Which of 11 crystals of three elements has a bulk modulus of 65 GPa, within 10 GPa? We calculate the bulk modulus with PBEsol in VASP, one candidate at a time.

From earlier calculations, each candidate has a known mean nearest-neighbour distance. The table collects them.

| candidate | structure | mean nearest-neighbour distance (Å) |
|---|---|---|
| Ca2PBr | P-6m2 | 2.8512 |
| VWN2 | P-6m2 | 2.1050 |
| TaNbN2 | P-6m2 | 2.1940 |
| FeCo2Pt | Pmmm | 2.4712 |
| ScHfN2 | P4/mmm | 2.2325 |
| Hf3AlB8 | P6/mmm | 2.0071 |
| K2PdF4 | P4/mmm | 2.1890 |
| AlCu2Mo | F-43m | 2.5837 |
| HfZnO3 | R-3 | 2.0280 |
| Li2TiAl | Heusler | 2.6590 |
| Li2CuSb | F-43m | 2.7086 |

To choose, we use what earlier results show for crystals of three elements. Those with a larger mean nearest-neighbour distance mostly have a lower bulk modulus.

We begin with HfZnO3 and get 171 GPa. We are above the target. So we look for a larger mean nearest-neighbour distance. ScHfN2, at 2.2325 Å, gives 257 GPa. ScHfN2 moved us away from the target. The mean nearest-neighbour distance alone does not decide the result. The search continues. We are above the target. So we look for a larger mean nearest-neighbour distance. Li2TiAl, at 2.6590 Å, gives 62 GPa. That is close enough to 65 GPa. This crystal is the one we wanted.